### Finding the strain along [001] under uniaxial stress that gives Mn2Cu2SbAs (P4mm) a chosen mean nearest-neighbour distance

We want the mean nearest-neighbour distance of Mn2Cu2SbAs (P4mm) to come to 2.6300 Å, within 0.0010 Å, and ask which strain along [001] under uniaxial stress achieves this. The answer comes from MACE-MPA-0 calculations in MACE. The choice is restricted to -2.4, -1.2, 0 and +1.2 %, since these are the only settings at which a run can be made.

At 0 %, the starting point, the result is 2.6248 Å. So far the value is too low. Physics gives a clear hint here: stretching a crystal usually moves its atoms apart. Following that hint, we move to +1.2 % and obtain 2.6297 Å. This is within the tolerance, and the search ends here after two runs.